Share of Al replaced by Ge and the lattice parameter a of AlIr (CsCl type)

This section records a search for the share of Al replaced by Ge at which the lattice parameter a of AlIr (CsCl type) equals 2.9915 Å to within 0.0005 Å. All runs used PBEsol in the unnamed plane-wave code. Calculations are possible at 0, 3.12, 6.25 and 12.5 % only, and at no other setting.

The first run, at 0 %, gives 2.9894 Å.
My first run used a setting at one end of the range, and its value came out too low. That leaves only the settings on one side, so I ran 6.25 % next. It gives 2.9944 Å.
The linear estimate from the last two runs is about 2.6 %. I used 3.12 %, the nearest setting available, and it gives 2.9912 Å.
I accepted this value, since it lies within the tolerance, and made no further runs.